Take W3O8 (Cmmm). We change its share of W replaced by Nb until the lattice parameter c is 3.823 Å, within 0.001 Å. The calculations are PBE, done in VASP. There are runs at 0, 33.3, 66.7 and 100 %. Those are the only settings we can use.

The search begins at 66.7 %, which gives 3.836 Å.

The value is above the target. We do not yet know the direction, so the next run is at 33.3 %. That gives 3.823 Å.

That is close enough to the target. The search took two runs.